Goal for Mg3ZnO4 (Cmmm): find the biaxial strain in the (001) plane that gives a minimum direct gap of 3.56 eV, to within 0.01 eV. Runs are done in FLEUR at the WC level. All calculations start from structures relaxed with PBEsol. The available settings are -3, -2, -1 and 0 %, and no others can be run.

Starting at 0 %, the calculation gives 3.38 eV. First run used the outermost setting, and the value was too low. That leaves settings on one side only. Next: −1 %, which gives 3.47 eV.

On a linear estimate the target lies at about −2.0 %. The closest setting that can be run is −2 %: 3.56 eV. This meets the target of 3.56 eV. Search ends.